A screen of crystals of three elements for a given minimum direct gap

This record asks which of 15 crystals of three elements has a minimum direct gap of 0.89 eV, to within 0.20 eV. The minimum direct gap is calculated for one candidate at a time with LDA in GPAW. Structures were taken as relaxed with PBEsol prior to the calculations reported here. The candidates and their previously known mean atomic mass are listed here.

```
candidate  structure  mean atomic mass (u)
Cd4HgS5         P3m1                 81.05
Al2SbP           R3m                 51.67
Ga4SbP3           Cm                 61.70
GeSnO4        P2_1/c                 42.56
Si3GeO8         Immm                 23.74
LiAlO2      P4_12_12                 16.48
Ga3AsP2           Cm                 57.67
AgHF2           R-3m                 36.72
MgBe2H6         C222                  5.38
In6AsP5         P3m1                 76.56
Si5SnN8         R-3m                 26.51
SrGa2O4           Cc                 41.58
Zr3TiO8         Pmm2                 37.46
SrSnS3          Pnma                 60.50
ZnCO3           R-3c                 25.08
```

Among crystals of three elements, a higher mean atomic mass has mostly gone with a smaller minimum direct gap in earlier results. The search used this as a guide.

A first calculation for AgHF2 returns 1.23 eV. As the result exceeds the target, the next candidate has a higher mean atomic mass. SrGa2O4 (41.58 u) yields 2.95 eV. The result for SrGa2O4 moved away from the target, against the rule of thumb, so mean atomic mass does not decide the matter on its own. The search continues. With the result too high, the next choice is Ga4SbP3, which has a higher mean atomic mass (61.70 u). The calculation gives 0.23 eV. Taking the last two results as points on a straight line places the target at a mean atomic mass near 56.82 u. With 57.67 u, Ga3AsP2 is the nearest remaining candidate. It gives 1.18 eV. To bring the value down, a candidate with a higher mean atomic mass is needed. SrSnS3, whose mean atomic mass is 60.50 u, gives 0.89 eV. This crystal is therefore the one sought, and the search ends here.